The biaxial strain in the (100) plane is sought at which ZnCdSi2As4 (I-4) has a density of 4.91 g/cm³ within 0.01 g/cm³. Each run is an HSE06 calculation in the unnamed plane-wave code. Runs can be performed at -1, 0, +1 and +2 % and at no other setting.

Starting at +1 % gives 4.80 g/cm³.

Because stretching a crystal usually lowers its density, a value that is too low calls for a move to −1 %. That setting gives 4.91 g/cm³.

The target 4.91 g/cm³ is met within the tolerance, which ends the search after two runs.